## Selecting among crystals that contain titanium by Young's modulus

The aim is to find which of 15 crystals that contain titanium has a Young's modulus of 107.89 GPa, to within 10.00 GPa. The Young's modulus is calculated with PET-OMAD-S in UPET, one candidate at a time. The following table lists the formation energy of the candidates, drawn from calculations carried out earlier.

```
candidate          formation energy (eV/atom)
Hf2TiC3 (I4/mmm)                        -0.94
Hf3TiC2N2 (P4mm)                        -1.48
Zr3TiH8 (I4/mmm)                        -0.64
Ti3InN4 (Pm-3m)                         -1.20
ScTi6W (P-6m2)                           0.11
TiTa4NbC6 (Cm)                          -0.75
Ti2Ta3Si2C3 (R3m)                       -0.69
ZrHfTi2Si4 (Pm)                         -0.89
TiMoN (I-4m2)                           -0.98
TiTaAl6 (Cmmm)                          -0.37
ZrTi3Si4 (Pm)                           -0.88
ZrTiVN3 (P-3m1)                         -1.65
Ti4Al3Ga (Cmmm)                         -0.44
ZrTi2WN2 (Amm2)                         -1.18
Ti6TaNbSi8 (Cmmm)                       -0.55
```

For crystals that contain titanium, previous results indicate that the formation energy and the Young's modulus tend to move in opposite directions, a higher formation energy mostly accompanying a lower Young's modulus. The next candidate is chosen with this in mind.

The search starts with ZrHfTi2Si4, which gives 227.35 GPa. Too high, so the search moves to a higher formation energy. Ti4Al3Ga, at -0.44 eV/atom, yields 158.08 GPa. This is too high, so the next candidate has a higher formation energy: TiTaAl6, with -0.37 eV/atom. It gives 209.13 GPa. The value for TiTaAl6 departs from the target, contrary to expectation from its formation energy. Other factors play a part, and the search proceeds. Since the result exceeds the target, ScTi6W is chosen next for its higher formation energy of 0.11 eV/atom. Its value is 107.24 GPa. Being within the tolerance, this crystal satisfies the search, and no further candidates are examined.